**Biaxial strain in the (010) plane and the minimum direct gap of TiO2 (Pbcn)**

Target: a minimum direct gap of 2.66 eV within 0.01 eV for TiO2 (Pbcn). Variable: biaxial strain in the (010) plane. Calculations: PBE, VASP 6.6.1. Only the settings -3, -1.5, 0, +1.5 and +3 % are available for calculation.

The first run is at 0 % and gives 2.62 eV. Below the target, with no direction known from a single run. Run 2, at +1.5 %: 2.43 eV. Going the other way, to -1.5 %: 2.64 eV. Not yet at the target, though moving toward it. Run at -3 %: 2.66 eV. This is close enough to the target, and the search ends here after four runs.